Finding the share of Si replaced by Ga at which MoSi (P2_13) reaches a target lattice parameter a

At which share of Si replaced by Ga does the lattice parameter a of MoSi (P2_13) come to 4.848 Å, within 0.002 Å? This is determined with PET-OMAD-S in UPET. Calculations are available only at 0, 6.25, 12.5 and 25 %.

The first run, at 12.5 %, gives 4.851 Å.

This is too high, and one run does not show which way to go, so a second run is made at 25 %. It gives 4.866 Å.

The step was in the wrong direction. A run at 6.25 %, on the opposite side, gives 4.843 Å.

No setting meets the tolerance. The target 4.848 Å lies between the results for the neighbouring settings 6.25 % and 12.5 %, and neither is close enough. The closest is 12.5 %, with 4.851 Å. Linear interpolation reaches the target at about 10.2 %.